Which biaxial strain in the (111) plane yields the wanted volume per atom for MnIrSb (half-Heusler)

The volume per atom of MnIrSb (half-Heusler) should come to 18.540 Å³, within 0.020 Å³. The biaxial strain in the (111) plane that achieves this is sought with PBEsol in VASP. At 0, +0.75, +1.5 and +2.25 % a run is possible, and at no other setting.

Starting at 0 % yields 18.272 Å³. Because stretching a crystal usually gives it more volume, a value that is too low calls for a move toward +1.5 %. There the result is 18.531 Å³. That is within the tolerance of the target, so the search ends.